At which biaxial strain in the (100) plane does the volume per atom of NiPtSiGe (Pmn2_1) reach 14.54 Å³, within 0.01 Å³? Calculations with PET-MAD-S 1.6 in UPET answer this. Only the settings 0, +0.8, +1.6 and +2.4 % are available for runs.

The first run, at 0 %, gives 14.30 Å³. The current value is too low. Since stretching a crystal usually gives it more volume, the next run uses +1.6 %, which gives 14.45 Å³. The last two runs give a linear estimate of about +2.56 %, so the next run is at +2.4 %, the nearest available setting. It gives 14.54 Å³. That is close enough to 14.54 Å³, and no further runs are made.